## Finding a crystal with a chosen longitudinal speed of sound among crystals of space group I-42m

Which of 10 crystals of space group I-42m has a longitudinal speed of sound of 2.860 km/s, within 0.070 km/s? We calculate the longitudinal speed of sound one candidate at a time with SevenNet-l3i5 in SevenNet 0.13.0.

The table below gives the mean nearest-neighbour distance of each candidate, taken from earlier calculations.

```
candidate    mean nearest-neighbour distance (Å)
NaMn2InS4                                  2.480
Al4CN2O                                    1.921
Th4As3PTe4                                 3.074
MgZnHg2Se4                                 2.599
K2NaSbS4                                   2.661
KNa2AsO4                                   2.016
HfCu2HgS4                                  2.383
Ba6SiGeO10                                 2.165
ZnCdHg2Te4                                 2.759
Fe2Co5NiPt8                                2.562
```

Earlier results for crystals of space group I-42m show that those with a larger mean nearest-neighbour distance mostly have a lower longitudinal speed of sound, and this guided the choice of candidates.

The search starts with Al4CN2O, for which the longitudinal speed of sound is 9.670 km/s. This is too high, so a crystal with a larger mean nearest-neighbour distance comes next: ZnCdHg2Te4, whose mean nearest-neighbour distance is 2.759 Å. It gives 2.882 km/s. The search thus ends with this crystal as the one that was sought.